**Search for a target ionisation energy among films that contain zinc**

Which of 11 films that contain zinc has an ionisation energy of 5.958 eV, within 0.080 eV? Candidates are calculated one at a time with r2SCAN in GPAW 26.7.0. The calculations used crystal structures relaxed with PBEsol. The following table gives the band gap of every candidate. These values come from earlier calculations.

```
candidate          crystal structure                     film  band gap (eV)
Zn2Cd3O5(001)                      –  12 Å, Zn at the surface           0.34
ZnCd2Te2Se(11-20)               P3m1                    8.8 Å           1.86
ZnGaPS(11-20)                    R3m                    7.6 Å           2.33
ZnCdTe2(110)                   I-42d                   11.1 Å           2.02
ZnTe(110)                zinc blende                   17.2 Å           2.19
Zn2TeSe(110)                       –   8 Å, Te at the surface           2.18
Zn2Cd2TeSe3(010)                  Cm                    6.3 Å           2.26
Na3Li2Zn5Sb5(100)                  –  11 Å, Li at the surface           0.36
ZnCdF4(100)                     Cmmm                   13.9 Å           3.14
ZnS(10-10)                  wurtzite                   13.1 Å           2.84
Ca2ZnN2(110)                  I4/mmm                   10.0 Å           1.25
```

Among films that contain zinc, a larger band gap has mostly gone together with a higher ionisation energy in earlier results, and the choice was made accordingly. The first candidate is Zn2TeSe(110), with an ionisation energy of 5.253 eV. The value is below the target, and ZnGaPS(11-20), with a larger band gap of 2.33 eV, is tried next. It gives 5.992 eV. This crystal is therefore the one that was looked for.